We want to find the thickness of a film with (0001) faces that brings the electron affinity of AlN (P6_3/mmc) to 1.841 eV, with a tolerance of 0.010 eV, using PBE calculations in CP2K. Runs are available only at 6.3, 10.4, 14.6 and 18.8 Å, and no intermediate settings may be used.

Our first run is made at 6.3 Å, and it gives 2.118 eV. The first run sat at the very edge of the available settings, and its value came out too high. That leaves only one direction in which to move, so the next run uses 14.6 Å. The result is 1.871 eV. We are closer but not yet there, so we continue in the same direction to 18.8 Å, where we find 1.839 eV. That is close enough to 1.841 eV to meet the tolerance, and the search is therefore finished.